Search for the biaxial strain in the (11-20) plane that brings the in-plane stress of NbMo2CN2 (P-6m2) to -4.7 GPa, within 0.8 GPa, using PBEsol calculations in VASP 6.6.1. Possible settings for the runs: -1, -0.5, +0.5 and +1 % only.

At +0.5 % the result is 4.1 GPa. As the value is too high and more stretching needs more tensile stress, the search moves to -1 %. This gives -8.8 GPa. A straight line through the last two runs reaches the target at about -0.52 %. Nearest available setting is -0.5 %, which gives -4.4 GPa. This is close enough to -4.7 GPa, so the search ends here, after three runs.